The aim of this part is to find the biaxial strain in the (111) plane at which the minimum direct gap of GaAl3As4 (P-43m) reaches 1.85 eV, to within 0.01 eV, using HSE06 calculations in PySCF. The geometries were not relaxed as part of these calculations, but had been relaxed beforehand with PBEsol. Only the settings -2.25, -1.5, -0.75 and 0 % were available for the runs.

At 0 %, the first calculation gives 2.02 eV.

Run one used an end setting and came out too high. That leaves settings on one side only. Next is -0.75 %, which gives 2.01 eV.

The previous step went the right way without getting far enough, and so the next run at -1.5 %, further on, gives 1.95 eV.

A straight line through the last two runs reaches the target at about -2.75 %, so the next run was made at the nearest available setting, -2.25 %, which gives 1.85 eV.

This meets the target: at -2.25 % the result is 1.85 eV, after four runs in total.